## Adjusting biaxial strain in the (001) plane to reach a set mean nearest-neighbour distance for Ga4As3P (I-42m)

This report covers a search for the biaxial strain in the (001) plane that gives Ga4As3P (I-42m) a mean nearest-neighbour distance of 2.404 Å within 0.002 Å, based on PBE calculations in VASP. Calculations are restricted to the settings -4.5, -3, -1.5 and 0 %.

Starting at 0 %, the result is 2.432 Å. The result so far is too high, and stretching a crystal usually moves its atoms apart. On that basis the search continues with -3 %, which returns 2.404 Å. That meets the target of 2.404 Å within the set tolerance, so no further runs are needed.